### Share of Ru replaced by Ni and the lattice parameter a of AlRu (CsCl type)

The task is to find the share of Ru replaced by Ni that brings the lattice parameter a of AlRu (CsCl type) to 2.9041 Å. A deviation of up to 0.0060 Å is accepted. We use PET-OMAD-S in UPET. The calculations can be done at 0, 33.3, 66.7 and 100 % only.

At 100 %, the first run yields 2.8631 Å. The search started from an extreme setting. That run gave a value that was too low. All remaining settings therefore lie on one side. The next choice was 66.7 %, which gave 2.9030 Å. This meets the target of 2.9041 Å within the tolerance. The search ends after two runs.